The question here is at which pressure the mean nearest-neighbour distance of CaCo2SnO6 (R32) reaches 1.940 Å, within 0.001 Å. We answer it with PBEsol calculations in VASP. The available settings are 0, 3, 6 and 9 GPa, and no others can be run.

The first run, at 6 GPa, gives 1.924 Å. So far the result is too low. The physics helps here: pressure usually brings the atoms closer together. Following that, we go to 3 GPa, which gives 1.932 Å.

A straight line through the last two runs reaches the target at about 0.0 GPa. The nearest available setting is 0 GPa, which gives 1.940 Å. The target of 1.940 Å is met within the tolerance, and the search ends here.

The table below collects every run from this page, in the order they were made.

| pressure (GPa) | mean nearest-neighbour distance (Å) |
|---|---|
| 6 | 1.924 |
| 3 | 1.932 |
| 0 | 1.940 |